Problem: which of the 14 crystals that contain platinum has a Young's modulus of 115 GPa, to within 5 GPa? The Young's modulus is calculated with SevenNet-l3i5 in SevenNet 0.13.0, one candidate at a time. The following table lists the formation energy for each candidate, taken from earlier calculations.

```
candidate,structure,formation energy (eV/atom)
TiAlCuPt,P4mm,-0.598
AuPt,R-3m,0.027
NiPd2PtSi4,Pm,-0.549
Ti2NiPt3Si2,Pm,-0.735
AuPt7,Fm-3m,0.026
CoPtSi2,Pmn2_1,-0.595
PtW,Pmma,-0.267
Mn5CoPt2,I4/mmm,-0.069
GaPt3,Cu3Au type,-0.448
CoNiPt,Imm2,-0.052
YGaPt2,P6_3/mmc,-1.057
Ni3PtSi2Ge2,Pm,-0.466
Cu5AgPt2,Cmmm,-0.114
Ni5Pd2Pt,P4/mmm,0.001
```

Among crystals that contain platinum, a higher formation energy has mostly gone with a higher Young's modulus in earlier results, and we use this to choose. Starting with Ti2NiPt3Si2, the calculated Young's modulus is 91 GPa. Since the value falls short of the target, we choose a higher formation energy: NiPd2PtSi4 (−0.549 eV/atom), which gives 102 GPa. Linearly, the target corresponds to a formation energy of about −0.329 eV/atom. Among the remaining crystals, PtW, with −0.267 eV/atom, is nearest. It gives 204 GPa. A linear estimate from the last two results gives a formation energy of roughly −0.513 eV/atom. The closest remaining candidate is Ni3PtSi2Ge2, at −0.466 eV/atom, which gives 118 GPa. We have found the crystal matching 115 GPa, after four runs.